This search fixes the biaxial strain in the (001) plane for which HfTiPb2O6 (Fm-3m) reaches a band gap of 2.30 eV, give or take 0.01 eV. Calculations: PBEsol, Quantum ESPRESSO 7.5. The setup allows runs at -2.25, -1.5, -0.75 and 0 % and at no other settings.

At 0 % the calculation returns 2.43 eV. The value from the first run, at an end of the range, is too high. The search therefore continues on the remaining side with -1.5 %, and the result is 2.36 eV.

The linear estimate from the last two runs points to -2.79 %. We run at -2.25 %, the closest setting we have, and get 2.30 eV. The result falls within the tolerance, and the search ends.